Task: find which of 9 crystals with the rock-salt structure had a band gap of 4.567 eV, within 0.090 eV. The band gap was calculated with PW91 in GPAW, one candidate at a time.

Known from previous calculations, the formation energy of the candidates was as follows.

| candidate | formation energy (eV/atom) |
|---|---|
| ZnSe | −0.42 |
| MgO | −2.76 |
| BaSe | −2.09 |
| BaS | −2.15 |
| PbSe | −0.57 |
| PbTe | −0.41 |
| PbS | −0.57 |
| BaTe | −1.82 |
| NiSb | 0.00 |

Earlier results for crystals with the rock-salt structure showed that those with a higher formation energy mostly had a smaller band gap. This guided the choice of candidates.

The search began with PbS. Result: 0.423 eV. To bring the value up toward the target, a lower formation energy was tried: MgO, at −2.76 eV/atom, which gave 4.564 eV. The value fell within the tolerance, so the search ended with this crystal.